## Identifying a crystal of specified density among crystals of two elements

Calculations with PBEsol, performed in VASP for one candidate at a time, are used to find which of 9 crystals of two elements has a density of 9.3 g/cm³ to within 0.3 g/cm³.

For all candidates, the mean atomic mass is available in advance, as shown below.

| candidate | mean atomic mass (u) |
|---|---|
| InAg (WC type) | 111.3 |
| CaGa2 (P6/mmm) | 59.8 |
| MnFe (R-3m) | 55.4 |
| MoAs2 (C2/m) | 81.9 |
| BeF2 (P3_121) | 15.7 |
| Ag2S (P2_12_12_1) | 82.6 |
| MgH2 (rutile) | 8.8 |
| Ru2P (P-62m) | 77.7 |
| WSe3 (P4/ncc) | 105.2 |

The choice of candidates is guided by earlier results for crystals of two elements, in which a higher mean atomic mass mostly accompanies a higher density.

1. CaGa2 is calculated first. Its density is 4.7 g/cm³.
2. Since the result is too low, the search moves to a higher mean atomic mass. The candidate WSe3, whose mean atomic mass is 105.2 u, gives 6.1 g/cm³.
3. As the result falls short of the target, the next candidate should have a higher mean atomic mass. InAg, at 111.3 u, is chosen and yields 9.3 g/cm³.

This crystal therefore meets the target of 9.3 g/cm³, and the search concludes after three runs.